Which of 11 crystals of space group Cm has an effective hole mass of 0.76 mₑ, within 0.03 mₑ? The effective hole mass is calculated with SCAN in VASP, one candidate at a time. All structures were first relaxed with r2SCAN. The calculations here used those structures.

The minimum direct gap of each candidate is known from earlier calculations. The values are listed below.

<table>
<tr><th>candidate</th><th>minimum direct gap (eV)</th></tr>
<tr><td>Zr2HfTiO8</td><td>3.51</td></tr>
<tr><td>TiSn3Se4S4</td><td>0.42</td></tr>
<tr><td>Al3BN4</td><td>4.09</td></tr>
<tr><td>AlGa2SbAs2</td><td>0.74</td></tr>
<tr><td>Mg2SeS</td><td>3.57</td></tr>
<tr><td>Sc3Al3Ga2N8</td><td>2.03</td></tr>
<tr><td>B6AsN5</td><td>1.48</td></tr>
<tr><td>Zn2Cd3HgS6</td><td>1.26</td></tr>
<tr><td>AlGa2As2P</td><td>1.65</td></tr>
<tr><td>Al2In4SbAs5</td><td>0.40</td></tr>
<tr><td>Zn3SeS2</td><td>2.22</td></tr>
</table>

Among crystals of space group Cm, earlier results link a larger minimum direct gap to a larger effective hole mass in most cases. This guides the search.

First comes Zr2HfTiO8. Its result is 3.42 mₑ. The result is too high. We turn to a smaller minimum direct gap and choose TiSn3Se4S4 (0.42 eV). It yields 0.77 mₑ. The crystal matches the target within the tolerance. The search ends.